Which biaxial strain in the (100) plane gives LiLa2RuO6 (P2_1/c) the wanted in-plane stress

The in-plane stress of LiLa2RuO6 (P2_1/c) should come to 2.5 GPa, within 0.3 GPa. The question is which biaxial strain in the (100) plane achieves this, and PET-OMat-S calculations in UPET settle it. The calculations could be run only at -1.5, -0.75, +0.75 and +1.5 %.

The search begins at -0.75 %, which gives -1.4 GPa. So far the value is too low. Physics tells us that more stretching needs more tensile stress. That points the search toward +0.75 %. The run there gives 1.3 GPa. Drawing a straight line through the last two results points to about +1.42 %. The closest setting we can use is +1.5 %. It gives 2.6 GPa. The value at +1.5 % is 2.6 GPa, close enough to 2.5 GPa. The whole search needed three runs.

Here are all the runs, in the order they were carried out.

| strain (%) | in-plane stress (GPa) |
|---|---|
| -0.75 | -1.4 |
| 0.75 | 1.3 |
| 1.5 | 2.6 |